Finding the biaxial strain in the (010) plane that gives VOF3 (P2_1/c) a target volume per atom

For VOF3 (P2_1/c), the volume per atom should come to 14.06 Å³, within 0.03 Å³. Calculations with PBE+D3(BJ) in VASP 6.6.1 determine the biaxial strain in the (010) plane needed. Calculations are available only at the following settings: -1.5, -0.75, 0, +0.75 and +1.5 %.

At 0 %, the result is 13.92 Å³. The value so far is too low. Since stretching a crystal usually gives it more volume, the next run moves to +1.5 %, which gives 14.21 Å³.

From the last two runs, a linear estimate gives about +0.72 %. The closest available setting, +0.75 %, yields 14.07 Å³. That falls within the tolerance, which ends the search. It took three runs in total.

The following table summarises each of these runs in the order in which they were made.

```
strain (%),volume per atom (Å³)
0,13.92
1.5,14.21
0.75,14.07
```